# A target minimum direct gap among crystals that contain zinc

We search 12 crystals that contain zinc for a minimum direct gap of 2.586 eV, with a tolerance of 0.200 eV. Candidates are calculated one by one using HSEsol in VASP. The geometries used here come from earlier relaxations with r2SCAN. The mean atomic mass of every candidate is already known and is listed below.

```
candidate           mean atomic mass (u)
Zn5Se2S3 (R3m)                     58.10
ZnS (wurtzite)                     48.72
ZnO (rock salt)                    40.69
Zn2AlGa3O8 (R-3m)                  35.35
LaZnSbO (P4/nmm)                   85.51
Zn3As2 (P4_2/nmc)                  69.20
ZnHg2Te3 (Imm2)                   141.56
Zn6Te2Se3S (P3m1)                  76.37
MgZn4S5 (R3m)                      44.61
ZnWO4 (P2/c)                       52.20
Sc3Zn2AlO8 (R-3m)                  30.04
Zn3Cd3Se2S4 (P3m1)                 68.30
```

Earlier results for crystals that contain zinc show that those with a higher mean atomic mass mostly have a smaller minimum direct gap. This guides the choice of the next candidate. Starting with Zn2AlGa3O8, we get 4.743 eV. The value is too high. Zn3As2, with a higher mean atomic mass of 69.20 u, comes next and gives 0.543 eV. Drawing a straight line through the last two results gives a mean atomic mass of about 52.73 u for the target. Next, then, is ZnWO4 (52.20 u), with 4.292 eV. The last two results, joined by a straight line, point to a mean atomic mass near 59.94 u. Running Zn5Se2S3, whose mean atomic mass of 58.10 u is the nearest among those left, gives 2.501 eV. The result matches the target of 2.586 eV, so this is the crystal sought. The search ends after four runs.